# Finding the biaxial strain in the (001) plane at which Ni2SiGe (P2_1/m) reaches a wanted volume per atom

Using SevenNet 0.13.0 with SevenNet-0, we search for the biaxial strain in the (001) plane at which the volume per atom of Ni2SiGe (P2_1/m) equals 12.92 Å³, allowing 0.01 Å³. Runs can be performed at -2, -1, 0, +1 and +2 %, but not at any intermediate setting.

Starting at 0 %, we obtain 12.89 Å³.

The result so far is too low. Since stretching a crystal usually gives it more volume, we move to +1 %, which gives 12.93 Å³. This matches the target of 12.92 Å³ within the tolerance, so the search ends.